The task is to find, among 9 crystals of space group R3m that contain carbon, a crystal whose Fermi velocity is 3.51 ×10⁵ m/s within 0.10 ×10⁵ m/s. We use r2SCAN in the unnamed code and calculate one candidate after the other. Before these calculations, all structures were relaxed with PBEsol. The following table gives the known mean atomic mass for each candidate.

```
candidate  mean atomic mass (u)
TiTaCN                    63.71
ZrHfCN                    73.93
TaSiC2                    58.26
HfNbCN                    74.35
HfWSiC                   100.61
TiMoC                     51.94
ZrHfCO                    74.43
TiCrCN                    31.47
WSiC2                     58.99
```

Earlier results for crystals of space group R3m that contain carbon show that those with a higher mean atomic mass mostly have a higher Fermi velocity. We use this to guide the choice.

For TiMoC, our first candidate, the calculation gives 2.72 ×10⁵ m/s. Too low. Next is WSiC2, whose mean atomic mass is higher, at 58.99 u. Its result is 3.48 ×10⁵ m/s. The calculation for WSiC2 gives 3.48 ×10⁵ m/s, which meets the target. We needed two runs.